The task is to find the thickness of a film with (110) faces at which AlFe (CsCl type) has a net spin moment per atom of 0.71 μB, within 0.02 μB. I use PBE calculations in GPAW for it. I can run the calculations at 4.1, 6.1, 8.1 and 10.2 Å and at no other settings.

I start at 4.1 Å and get 1.11 μB. The first run was made at an extreme of the available settings, and the value obtained was too high. Only the settings on one side therefore remain, and 6.1 Å is taken next. It gives 0.82 μB.

The value moves toward the target without reaching it, so I go on to 8.1 Å and get 0.71 μB. This lies within the tolerance, so I stop the search.